**The pressure needed for a target band gap in HfC (zinc blende)**

We want the pressure at which HfC (zinc blende) has a band gap of 0.270 eV, to within 0.005 eV. To find it we run MS2 in GPAW 26.7.0 at several settings. Runs are possible only at 0, 4, 8 and 12 GPa.

The first run, at 0 GPa, gives 0.374 eV.

The first run sat at one end of the available range and came out too high, so only settings on one side remain. The next run uses 4 GPa and gives 0.332 eV.

The last step went the right way but not far enough, so we go further, to 8 GPa. It gives 0.297 eV.

The linear estimate from the two latest results is about 11.1 GPa. At 12 GPa, the nearest available setting, the result is 0.272 eV.

That is within the tolerance, so the search ends here.

All runs from the steps above are gathered here in order of execution.

```
pressure (GPa)  band gap (eV)
0                       0.374
4                       0.332
8                       0.297
12                      0.272
```